Calculations with PET-OMat-S+D3(BJ), done in UPET 0.3.1, are used to find the biaxial strain in the (100) plane at which the in-plane stress of W2Se3S (Cm) comes to 3.09 GPa, within a tolerance of 0.70 GPa. For reference, the available settings are -3, -1.5, +1.5 and +3 %, and no others.

The search starts at -1.5 %, with a result of -3.60 GPa. It is known that more stretching needs more tensile stress. With the current value too low, the next setting to try is +1.5 %, which yields 3.32 GPa.

That is close enough to the target of 3.09 GPa, and the search stops here. Between the runs made, 3.09 GPa is reached at about +1.40 %, according to an interpolation.